This entry tracks a search over biaxial strain in its plane for SnO (single layer). The target is a minimum direct gap of 3.0 eV within 0.1 eV, and each run uses PBEsol in GPAW. Only 0, +1, +2 and +4 % are available as settings for the runs.

At +2 %, the first calculation returns 2.8 eV. That is too low, and one run does not show which way to move, so a second run goes at +4 %. It gives 2.5 eV.

A straight line through the last two runs reaches the target near +0.7 %. The nearest available setting is +1 %, which gives 3.0 eV. Close enough to 3.0 eV. Done after three runs.